To find a crystal with a band gap of 0.82 eV, within 0.20 eV, among 14 crystals of three elements, we calculate the band gap of the candidates one by one, with HSE03 in VASP 6.6.1. The structures used here were not relaxed with the same method. They had been relaxed earlier with PBE.

We already know the mean atomic mass of all candidates, as follows.

```
candidate         structure  mean atomic mass (u)
NbCuO3                  R3c                  40.9
ZnSiN2                  R3m                  30.4
Al2TlP3               I-4m2                  58.5
Ga2SbP                 P3m1                  73.0
GaAl3N4                  Pm                  25.8
RbAsF6                  R-3                  34.3
Ga4As3P                 R3m                  66.8
Ga2In3P5              I-4m2                  63.9
Rb5ICl4              P4/mmm                  69.6
YScN2                P4/mmm                  40.5
B2SbAs                P-4m2                  54.6
Pb2SeS                 R-3m                 131.4
SiGeO4                   P2                  27.5
KNbO3      cubic perovskite                  36.0
```

Earlier results for crystals of three elements show that those with a higher mean atomic mass mostly have a smaller band gap, and this guides the choice.

1. The first candidate is NbCuO3, and its band gap comes out as 1.77 eV.
2. The result exceeds the target. Next comes B2SbAs, with a higher mean atomic mass of 54.6 u, and it gives 1.29 eV.
3. A straight line through the last two results puts the target at a mean atomic mass of about 68.0 u. Of the remaining candidates, Ga4As3P comes nearest (66.8 u), and it gives 1.13 eV.
4. Too high. The next candidate, Rb5ICl4, has a higher mean atomic mass of 69.6 u and gives 4.65 eV.
5. Rb5ICl4 did not behave as the rule of thumb predicts, since its result moved away from the target. So the mean atomic mass is not everything, and we continue. Since the value is too high, we pick a candidate with a higher mean atomic mass. That is Pb2SeS, at 131.4 u, which yields 0.81 eV.

That matches the target of 0.82 eV, so this crystal is the one sought.